## ScNbO4 (P-4m2): pressure required for a specified lattice parameter a

The lattice parameter a of ScNbO4 (P-4m2) depends on the pressure, and PBE runs in VASP 6.6.1 are used to find where it reaches 3.450 Å, within 0.004 Å. The workflow accepts 0, 5, 10, 15 and 20 GPa as settings and no others.

At 0 GPa, the first run yields 3.516 Å. The result is too high, and because pressure usually shortens the lattice parameters, the search moves to 5 GPa. This run gives 3.493 Å. Drawing a straight line through the last two results puts the target near 14.3 GPa. The next run uses 15 GPa and gives 3.452 Å. This value is close enough to the target, and the search stops here.